Which of 11 crystals that contain cadmium has a band gap of 2.82 eV, within 0.10 eV? To find out, we calculate the band gap with r2SCAN in GPAW for one candidate after another.

Each candidate's mean atomic mass is known in advance and appears in the table below.

| candidate | structure | mean atomic mass (u) |
|---|---|---|
| CdSnO3 | Cm | 55.8 |
| V2Cd2O7 | C2/m | 39.9 |
| Zn9Cd | Amm2 | 70.1 |
| CdCu2SnO4 | I4mm | 52.8 |
| GaCdS2Cl | P2/m | 56.3 |
| Cd2SeS | R3m | 84.0 |
| CdAg2SnSe2S2 | Fmm2 | 83.6 |
| Mg3Zn2CdS6 | Pm | 42.4 |
| CdAg2SnSe2S2 | Aem2 | 83.6 |
| Cd4Hg4Te6SeS | Pmm2 | 133.0 |
| Cd7Pd3 | Im-3m | 110.6 |

We rely on a trend seen in earlier results for crystals that contain cadmium. Those with a higher mean atomic mass mostly have a smaller band gap. The search begins with CdCu2SnO4, and the result is 0.00 eV. Since the value falls short of the target, V2Cd2O7 was taken next because of its lower mean atomic mass of 39.9 u. The result is 2.81 eV. The search therefore ends with this crystal.